Question: at which share of Zn replaced by Cd does the volume per atom of Zn2SeS (R3m) reach 23.72 Å³, within 0.20 Å³? Answered with Stillinger-Weber calculations in LAMMPS 22 Jul 2025. Only the settings 0, 25, 50 and 75 % are open for runs.

Run 1 at 75 % yields 24.89 Å³. The first run used a setting at one end of the available range, and its value came out too high. Only settings on one side remain, so the next run uses 50 %. It gives 23.68 Å³. That lies close enough to the target of 23.72 Å³, and the search stops here after two runs. An interpolation between runs gives about 50.8 % for exactly 23.72 Å³.